To find which of 13 crystals that contain scandium reaches a band gap of 4.2 eV (within 0.2 eV), I calculated candidates one after the other using r2SCAN in GPAW. For each candidate, the formation energy is known from previous calculations:

```
candidate  structure  formation energy (eV/atom)
YScN2           C2/m                     -2.0266
ScZn4AlO7   P6_3/mmc                     -2.3648
ScBC        P6_3/mmc                     -0.7045
Ba2ScBiO6     P4/mmm                     -2.6109
LaYSc2O6         R32                     -3.7871
Y3Sc4N7           Cm                     -2.0439
LuScIn2N4         Cm                     -0.9929
YSc2AlN4        Cmme                     -1.7262
YScAl2N4        Pmmm                     -1.3835
NaScF4          R-3m                     -3.8135
RbK2ScCl6      Fm-3m                     -2.2817
YScAlN3           Pm                     -1.6519
ScP2S4Cl      P4/mmm                     -0.5454
```

Among crystals that contain scandium, a higher formation energy has mostly gone with a smaller band gap in earlier results. That steered which candidate I picked next. Ba2ScBiO6 came first and gave 0.0 eV. Too low, so I picked NaScF4, whose formation energy of -3.8135 eV/atom is lower. Its result was 6.9 eV. Since the result was too high, I moved to a crystal with a higher formation energy, LaYSc2O6 (-3.7871 eV/atom), and got 4.6 eV. The search has come to an end without a match. Going by the results so far and the rule that guided the search, the crystal we want should have a formation energy between -3.7871 eV/atom and -2.6109 eV/atom, but none of the untried candidates falls in that range. The closest I got was LaYSc2O6, at 4.6 eV.